The task is to determine the biaxial strain in the (001) plane at which the lattice thermal conductivity at 300 K of AlP (zinc blende) reaches 80.3 W/(m K), within 0.7 W/(m K). This is addressed by calculations with PBEsol in VASP 6.6.1. Calculations are available only at the following settings: -1.5, 0, +1.5 and +3 %.

The search begins at -1.5 %, which gives 84.2 W/(m K).

The first run used the setting at one end of the available range, and its result was too high. Only settings on one side therefore remain, and the next run uses 0 %. It gives 84.0 W/(m K).

The previous step moved toward the target without reaching it. A run further on, at +1.5 %, yields 81.8 W/(m K).

From a straight line through the previous two points, the target should be reached at roughly +2.5 %. The next run, at +3 %, gives 78.2 W/(m K).

The target of 80.3 W/(m K) lies between the results for the neighbouring settings +1.5 % and +3 %, but neither result is within the tolerance. The closest is +1.5 %, with 81.8 W/(m K). A straight line between the two results reaches the target at about +2.1 %.